## Finding the strain along [001] under uniaxial stress that gives Si7Ge (Pm) a chosen mean nearest-neighbour distance

Which strain along [001] under uniaxial stress gives Si7Ge (Pm) a mean nearest-neighbour distance of 2.3358 Å, within 0.0020 Å? To find out, we calculate the mean nearest-neighbour distance with PBEsol in GPAW 26.7.0 at several settings. Only the settings -2.4, -1.2, 0, +1.2 and +2.4 % are open to calculation, and no values in between can be tried.

The search opens with a run at +1.2 %, which gives 2.3624 Å. So far the value is too high. Physics gives a clear hint here: stretching a crystal usually moves its atoms apart. Following that hint, we move to -1.2 % and obtain 2.3452 Å.

A straight line through the last two runs reaches the target at about -2.5 %. The nearest setting available is -2.4 %, which gives 2.3358 Å. The run at -2.4 %, with 2.3358 Å, meets the target, and we stop after three runs.